The aim here is to find the pressure at which ZrN (rock salt) has a product of resistivity and mean free path of 6.52 ×10⁻¹⁶ Ω m², give or take 0.01 ×10⁻¹⁶ Ω m². Each run uses PBEsol in GPAW. The available settings are limited to 0, 2, 4, 6 and 8 GPa.

At 0 GPa, the first result is 6.55 ×10⁻¹⁶ Ω m². Run one used an extreme setting, and its value was too high. That leaves settings on one side only, and 2 GPa comes next, giving 6.52 ×10⁻¹⁶ Ω m². This result is within tolerance, and the search is done.